Runs with r2SCAN in VASP 6.6.1 determine at which biaxial strain in the (001) plane the density of MgZnCd3Te5 (Cm) equals 5.37 g/cm³, within 0.01 g/cm³. The available runs cover -2, -1, 0, +1 and +2 % and no other settings.

A first run at 0 % returns 5.28 g/cm³. Because stretching a crystal usually lowers its density, a result that is too low points to -1 % as the next setting. That run gives 5.33 g/cm³.

From a linear estimate on the last two points, the target lies at about -1.8 %. The run at the nearest setting, -2 %, gives 5.38 g/cm³. This lies within the tolerance of the target, so the search ends here.